The aim is to find, among 12 crystals of space group Cc, one with a formation energy of -1.2091 eV/atom within 0.0600 eV/atom. Candidates are calculated one by one using PBE in SIESTA. Values of volume per atom from earlier calculations are available for all candidates:

| candidate | volume per atom (Å³) |
|---|---|
| Cd3TeSeS | 29.9 |
| GaIn2As3 | 28.0 |
| LiAsSe2 | 22.6 |
| SiCO4 | 12.1 |
| GaIn2Sb3 | 34.7 |
| GaIn2N3 | 14.8 |
| GeCO4 | 12.4 |
| ScAl3N4 | 11.6 |
| TaNb3P4 | 16.0 |
| GaIn2P3 | 24.9 |
| PdPtSi2 | 15.4 |
| NbSbO5 | 12.4 |

Earlier results for crystals of space group Cc show that those with a larger volume per atom mostly have a higher formation energy, and this guides the choice of the next candidate. We begin with GaIn2Sb3, which gives -0.1284 eV/atom. Too high. The next choice is LiAsSe2, whose volume per atom of 22.6 Å³ is smaller, and it yields -0.5923 eV/atom. The result lies above the target. We therefore move to a smaller volume per atom and try GaIn2N3 (14.8 Å³), which gives -0.1877 eV/atom. Against the rule of thumb, GaIn2N3 takes the value further from the target. Clearly the volume per atom is not all that matters, and the search goes on. Since the value is too high, ScAl3N4 is tried next because of its smaller volume per atom of 11.6 Å³. Its result is -1.5585 eV/atom. Since the value is too low, GeCO4 is tried next because of its larger volume per atom of 12.4 Å³. Its result is -1.2010 eV/atom. This is the crystal the search was looking for, so it ends here.